# Thickness of a film with (11-20) faces and the ionisation energy of Al3GaSb4 (R3m)

The thickness of a film with (11-20) faces required for Al3GaSb4 (R3m) to have an ionisation energy of 4.75 eV, within a tolerance of 0.01 eV, is found through a series of PBE calculations in VASP 6.6.1. Calculations are available only at the settings 4.4, 6.6, 8.8 and 11 Å.

The opening run is made at 6.6 Å and gives 4.82 eV.
As the value exceeds the target and the direction of change is not yet known, a further run at 8.8 Å is made. It yields 4.78 eV.
The last step did not go far enough, so 11 Å follows, with a result of 4.75 eV.
With 4.75 eV at 11 Å, the target of 4.75 eV is reached after three runs.

In the order in which they were performed, the runs are as follows.

| thickness (Å) | ionisation energy (eV) |
|---|---|
| 6.6 | 4.82 |
| 8.8 | 4.78 |
| 11 | 4.75 |